Among 10 films that contain tin, which one has an ionisation energy of 4.65 eV to within 0.10 eV? We calculate the ionisation energy with LAK in VASP, taking one candidate at a time. The atomic positions and cell shapes had already been relaxed with PBEsol before the present calculations.

For each candidate, the band gap is already known from earlier calculations, and we list it below.

```
candidate        crystal structure                     film  band gap (eV)
GeSnO4(001)                      –    8 Å, O at the surface           1.60
Sn2SeS3(110)                  Imm2                   15.7 Å           1.00
Mg3ZnSn2O6(100)                  –  13 Å, Sn at the surface           2.08
Ge3Sn3S4O8(001)                  –    8 Å, S at the surface           1.02
SnSe(110)                        –   8 Å, Se at the surface           0.98
SnF2(111)                 fluorite                    6.7 Å           4.06
PbSnS2(10-10)                 R-3m                    8.3 Å           0.75
CdSnO3(001)                   C2/m                   14.1 Å           1.45
Sn3Te2Se(10-10)              P-3m1                   15.1 Å           0.21
SnS2(001)                    Fd-3m                   10.3 Å           1.41
```

For films that contain tin, earlier results indicate that the ionisation energy is mostly higher where the band gap is larger. The choice of candidates follows this trend. The first candidate is Sn3Te2Se(10-10). Its ionisation energy is 4.09 eV. To raise the value, the next candidate is SnSe(110), with a larger band gap, namely 0.98 eV. Its result is 4.59 eV. This value lies within the tolerance of the target, so this crystal is the one we were looking for.